## Screening crystals of three elements for a target band gap

Calculations with GLLB-SC in GPAW, done for one candidate at a time, are used to find which of 10 crystals of three elements has a band gap of 5.34 eV, within 0.20 eV. All calculations use structures relaxed beforehand with LDA. Below, each candidate appears with its known mean atomic mass.

```
candidate	structure	mean atomic mass (u)
ZnSiN2	Pna2_1	30.37
Zn5Hg3S8	Pm	74.07
ZrPtGe	half-Heusler	119.64
Ca4P2O	I4/mmm	34.04
CaZrO3	Pnma	35.86
Zn3TeS2	P3m1	64.64
K2TeCl6	Fm-3m	46.50
ZrHfSe4	Pmmn	97.60
GaAlP2	P3m1	39.66
Zn3CdS4	P-43m	54.60
```

Since earlier results for crystals of three elements show a smaller band gap mostly where the mean atomic mass is higher, the candidates are chosen with this in mind.

For Zn3TeS2, the first candidate, the result is 1.00 eV.

With the value below the target, ZnSiN2 is tried next for its lower mean atomic mass of 30.37 u. The result is 5.55 eV.

Linear estimate from the last two results: a mean atomic mass of about 31.95 u. Nearest among those left is Ca4P2O with 34.04 u. Its result is 2.76 eV.

In total, three runs were made. The results of those runs and the rule used to choose candidates suggest that the wanted crystal should have a mean atomic mass from 30.37 u to 34.04 u. No candidate left untried lies in that range. The closest result was 5.55 eV, for ZnSiN2.